On the dependence of the in-plane stress of Mo2TeS3 (P-6m2) on biaxial strain in the (0001) plane

For Mo2TeS3 (P-6m2), we seek the biaxial strain in the (0001) plane that brings the in-plane stress to −4.593 GPa, allowing a deviation of 0.500 GPa. The values come from VASP calculations with PBE+D3(BJ). Calculations are available at -2, -1, +1 and +2 % and at no other settings.

The search opens with a run at −1 %, which gives −2.139 GPa.

The value so far is too high. Since more stretching needs more tensile stress, the next setting is −2 %, which gives −4.907 GPa.

This lies within the tolerance of the target, and the search ends after two runs.

By interpolation between the runs, a value of exactly −4.593 GPa lies at about −1.89 %.